## Picking a crystal by its ionisation energy from among films that contain selenium

Among 15 films that contain selenium, I looked for an ionisation energy of 4.65 eV to within 0.05 eV, calculating one candidate at a time with r2SCAN in the unnamed code.

Here is the mean nearest-neighbour distance of each candidate, as found in earlier calculations.

```
candidate           crystal structure    film  mean nearest-neighbour distance (Å)
MgZnSe2(11-20)                    R3m   4.1 Å                               2.4010
Cd4HgTe4Se(010)                  Imm2  11.4 Å                               2.7411
Cd3SeS2(100)                     Imm2   6.3 Å                               2.5077
CuBSe2(110)                     I-42d   9.3 Å                               2.1124
HfCu2Se3(110)                    C2/m   7.5 Å                               2.3810
MgZnSeS(11-20)                   P3m1   6.0 Å                               2.3563
Be3CdSeS3(11-20)                  R3m   5.4 Å                               2.1379
BeSe(110)                 zinc blende   3.7 Å                               2.1294
CdHg2Te2Se(11-20)                P3m1   9.2 Å                               2.7019
PbSe(001)                   rock salt  12.5 Å                               2.8551
BeCdHgSe3(11-20)                 P3m1   8.1 Å                               2.4071
Cd5TeSeS3(11-20)                  R3m   4.2 Å                               2.5164
In2CuAgTe2Se2(100)                 C2  15.2 Å                               2.5458
InCdAgSe3(010)                     Cm   8.5 Å                               2.5742
Mg2Cd3Te3Se2(010)                  Cm   6.7 Å                               2.6360
```

For films that contain selenium, earlier results show a clear tendency: a larger mean nearest-neighbour distance mostly comes with a lower ionisation energy. I let this guide the choice. The search opens with In2CuAgTe2Se2(100), whose ionisation energy turns out to be 5.14 eV. The value is too high, so the next candidate has a larger mean nearest-neighbour distance: Cd4HgTe4Se(010), at 2.7411 Å, giving 5.48 eV. The result for Cd4HgTe4Se(010) moved away from the target, against the rule of thumb, so the mean nearest-neighbour distance is not all that counts. I carried on with the search. Since the value is too high, I chose PbSe(001), with a mean nearest-neighbour distance of 2.8551 Å, which is larger. The result is 4.63 eV. That value is what I was looking for, so the search ends with this crystal.